Which of the crystals that contain antimony has the wanted effective hole mass

Which of these 8 crystals that contain antimony reaches an effective hole mass of 1.239 mₑ within 0.040 mₑ? Running them in turn with r2SCAN+rVV10 in VASP 6.6.1. Crystal structures: relaxed with r2SCAN first. The values here were calculated on those. Earlier calculations give the minimum direct gap of each candidate. They are listed below.

| candidate | minimum direct gap (eV) |
|---|---|
| Sr3Sb4 (Fdd2) | 0.69 |
| TlSbO3 (R-3) | 2.89 |
| NaCdSb (P4/nmm) | 0.43 |
| K2AgSbS4 (Fddd) | 2.15 |
| Sr4Sb2O (I4/mmm) | 1.43 |
| LiSbS3 (R3c) | 0.77 |
| Ga3SbN4 (Cm) | 1.45 |
| AlGa5Sb6 (P3m1) | 0.48 |

For crystals that contain antimony, a larger minimum direct gap mostly goes with a larger effective hole mass. That is from earlier results. We use it to pick the next candidate. Started with AlGa5Sb6. Got 0.073 mₑ. Under target, so larger minimum direct gap next. Candidate K2AgSbS4, minimum direct gap 2.15 eV. Result: 1.558 mₑ. The value is too high. With a smaller minimum direct gap of 1.45 eV, Ga3SbN4 is next and gives 0.874 mₑ. Result: none. Wanted a crystal with a minimum direct gap between 1.45 eV and 2.15 eV. This follows from the results so far and the rule that guided the search. No remaining candidate has a value there. K2AgSbS4 was nearest, at 1.558 mₑ.